Search over strain along the line at right angles to a shortest lattice vector under uniaxial stress for the mean nearest-neighbour distance of Hf2TiSe6 (single layer)

Target: mean nearest-neighbour distance of Hf2TiSe6 (single layer) at 2.6058 Å ± 0.0005 Å. Variable: strain along the line at right angles to a shortest lattice vector under uniaxial stress. Method PET-OMat-S, program UPET 0.3.1. Runs are available only at -2, -1, 0, +1 and +2 %.

Run 1, at 0 %: 2.6140 Å. Because stretching a crystal usually moves its atoms apart, a value that is too high calls for a step toward -2 %. Run at -2 %: 2.6061 Å. The result is close enough to 2.6058 Å. Search ends.